### A search among crystals that contain antimony for a given entropy at 298 K

Among 15 crystals that contain antimony, the target is an entropy at 298 K of 36.39 J/(K·mol of atoms) to within 0.30 J/(K·mol of atoms). Calculations use PBEsol in VASP and treat one candidate at a time.

Earlier calculations already provide the volume per atom for each candidate. These values are:

\begin{tabular}{lr}
\hline
candidate & volume per atom (Å³) \\
\hline
Y3ScSb4 (Pm-3m) & 27.706 \\
Al3InSb4 (R3m) & 30.598 \\
GaAlSb2 (I-42d) & 28.975 \\
In4SbAs2P (R3m) & 29.050 \\
Ga2SbAs (P3m1) & 25.624 \\
AlGa3Sb4 (R3m) & 28.781 \\
Sc4NiPd3Sb4 (P-43m) & 20.190 \\
LuY3Ni4Sb4 (P-43m) & 20.350 \\
Y2SbP (P4/mmm) & 25.429 \\
Al4Sb3As (P-43m) & 27.632 \\
KZnSb (P6\_3/mmc) & 30.530 \\
BaSrMg4Sb4 (C2/m) & 30.712 \\
VFeSb (half-Heusler) & 15.614 \\
Nb3Sb (Pm-3n) & 17.928 \\
Sc4Bi3Sb (Pm-3m) & 25.802 \\
\hline
\end{tabular}

The search draws on a trend seen earlier for crystals that contain antimony: a larger volume per atom mostly comes with a higher entropy at 298 K.

We start with LuY3Ni4Sb4: 34.37 J/(K·mol of atoms).

To bring the value up, Ga2SbAs is chosen for its larger volume per atom of 25.624 Å³. It yields 36.42 J/(K·mol of atoms).

This value matches the target of 36.39 J/(K·mol of atoms) within the tolerance, so the search ends with this crystal.